**Determination of the share of N replaced by C at which Zr7HfN8 (C2/m) reaches a target density of states near the Fermi level**

This search determines the share of N replaced by C that brings the density of states near the Fermi level of Zr7HfN8 (C2/m) to 0.202 states/eV per atom, within 0.008 states/eV per atom. Calculations use PBE and are performed in SIESTA 5.4.2. Runs are available only at the following settings: 0, 37.5, 62.5, 75 and 100 %.

At 62.5 %, the calculated value is 0.233 states/eV per atom. Result too high. To establish the direction, the next run is at 37.5 %: 0.270 states/eV per atom. From a linear estimate the target lies at about 83 %. At 75 %, the nearest available setting, the value is 0.197 states/eV per atom. The result agrees with the target of 0.202 states/eV per atom within the tolerance. The search is complete after three runs.